# Finding the pressure at which CuScO2 (R-3m) reaches a target lattice parameter a

Here is how I found the pressure at which CuScO2 (R-3m) has a lattice parameter a of 3.147 Å, to within 0.003 Å. All runs were done with PET-OMAD-S+D3(BJ) in UPET 0.3.1. I should add that I can only run the calculations at 0, 2.5, 5 and 7.5 GPa and at nothing in between.

The first setting was 5 GPa, with a result of 3.125 Å. Since the value was too low and pressure usually shortens the lattice parameters, the sensible next step was 0 GPa. It gave 3.172 Å. Drawing a straight line through the last two results puts the target at roughly 2.7 GPa. The closest setting I could use was 2.5 GPa, and there the result was 3.148 Å. Since this lies within the tolerance, the search was complete after three runs.